Which of 14 crystals of space group Pm that contain nitrogen has a maximum zone-centre phonon frequency without LO shift of 932.9 cm⁻¹, within 20.0 cm⁻¹? To find out, the maximum zone-centre phonon frequency without LO shift is calculated for one candidate at a time with MACE-MPA-0+D3(BJ) in MACE. The table below lists, for each candidate, the mean nearest-neighbour distance obtained in earlier calculations.

```
candidate     mean nearest-neighbour distance (Å)
Na2C2SN2O                                    1.55
ZrZnAl2N4                                    1.93
Hf3Si3N8                                     1.81
SiGeSnN4                                     1.85
Y6ZnSiN8                                     2.12
Y2AlGaIn2N6                                  2.20
ZnGa6SiN8                                    1.89
Si2Ge3SnN8                                   1.80
Zr3Si3N8                                     1.82
ZnAl6SiN8                                    1.85
Si3Pb3N8                                     1.86
Lu2AlGaIn2N6                                 2.19
ZnIn6SiN8                                    2.03
Al2Ga6P7N                                    2.26
```

The choice of candidates is guided by what earlier results show for crystals of space group Pm that contain nitrogen, namely that those with a larger mean nearest-neighbour distance mostly have a lower maximum zone-centre phonon frequency without LO shift.

For the first candidate, Y2AlGaIn2N6, the maximum zone-centre phonon frequency without LO shift is found to be 559.3 cm⁻¹. Because the last value is too low, the next candidate should have a smaller mean nearest-neighbour distance. ZnIn6SiN8, at 2.03 Å, is chosen and yields 768.1 cm⁻¹. If the last two results are joined by a straight line, the target falls at a mean nearest-neighbour distance of about 1.90 Å. The nearest candidate still available is ZnGa6SiN8, at 1.89 Å, with a result of 857.7 cm⁻¹. The linear estimate based on the two most recent results is a mean nearest-neighbour distance of about 1.77 Å. Si2Ge3SnN8 comes closest among the remaining crystals, at 1.80 Å, and gives 939.7 cm⁻¹. This is within the tolerance around the target of 932.9 cm⁻¹, so the crystal sought has been found.